**Pressure as a route to a target minimum direct gap in SiO2 (P3_121)**

For SiO2 (P3_121), the aim is a minimum direct gap of 7.546 eV, within 0.040 eV, and the pressure needed for it is sought through calculations with r2SCAN+D3(BJ) in GPAW 26.7.0. The structures used here had been relaxed beforehand with PBE. Runs could be performed at 0, 5, 10 and 20 GPa and at no other settings.

A first calculation at 0 GPa gives 6.693 eV. With the first run placed at the extreme end of the range and its result too low, the search could only move in one direction. 5 GPa was therefore tried next, giving 7.017 eV. By a linear estimate from the last two runs, the target lies at about 13.2 GPa. At 10 GPa, the nearest setting available, the value is 7.225 eV. A straight line through the last two runs reaches the target at about 17.7 GPa. The nearest available setting is 20 GPa, which gives 7.566 eV. Since this is within the tolerance of the target value, the search was complete after four runs.